## Locating a target electron affinity within a set of films that contain aluminium

Among 10 films that contain aluminium, we searched for one with an electron affinity of 4.292 eV, within 0.050 eV, calculating one candidate at a time with SIESTA 5.4.2 at the PBEsol level. The geometries were taken from earlier relaxations performed with PBE.

The band gap of each candidate is known from earlier calculations and is listed in the following table.

| candidate | crystal structure | film | band gap (eV) |
|---|---|---|---|
| AlIn4SbP4(010) | Cm | 4.2 Å | 1.77 |
| Al2In3As4P(11-20) | R3m | 8.4 Å | 1.25 |
| YAlO3(11-20) | R-3c | 10.6 Å | 3.99 |
| AlGaAsN(11-20) | P3m1 | 7.2 Å | 0.50 |
| Al3Ga2As5(11-20) | R3m | 8.1 Å | 1.10 |
| AlGa2Sb3(11-20) | P3m1 | 8.8 Å | 0.76 |
| AlGa5P6(010) | Cm | 11.7 Å | 1.08 |
| Al6Sb2AsP3(100) | C2 | 12.3 Å | 0.84 |
| AlBN2(010) | Cm | 5.4 Å | 2.15 |
| AlCuS2(110) | I-42d | 7.5 Å | 1.82 |

The choice among the candidates is guided by earlier results for films that contain aluminium, in which a larger band gap mostly came with a smaller electron affinity. A first calculation for AlGa5P6(010) gives 4.184 eV. Since the result falls short of the target, we moved to a smaller band gap and calculated Al6Sb2AsP3(100) (0.84 eV), obtaining 4.266 eV. This matches the target of 4.292 eV within the tolerance, so this crystal is the one in question.